## ScNbGe2O6 (Amm2): adjusting biaxial strain in the (001) plane to reach a set density

This search aimed to find the biaxial strain in the (001) plane that brings the density of ScNbGe2O6 (Amm2) to 4.723 g/cm³, within 0.006 g/cm³. All runs used PBEsol in SIESTA. Only the settings -3, -2, -1 and 0 % were available for the runs.

At −1 %, the first calculation gave 4.760 g/cm³.

Because stretching a crystal usually lowers its density and the last result was too high, the next setting followed directly: 0 %. Its run gave 4.720 g/cm³.

It lay within the tolerance, and the search stopped there.

Exactly 4.723 g/cm³ would lie at about −0.08 %, interpolated between the runs.